Using VASP with PBEsol, we search for the biaxial strain in the (0001) plane at which ZnGeN2 (R-3m) reaches a band gap of 1.02 eV, within 0.01 eV. Calculations are available only at the following settings: -3.6, -2.4, -1.2 and 0 %.

Our starting point is −1.2 %, which gives 0.86 eV. This lies below the target. To learn which way the value moves, we add a run at −3.6 %, and it gives 1.02 eV. The search therefore ends after two runs, since the result is within the tolerance.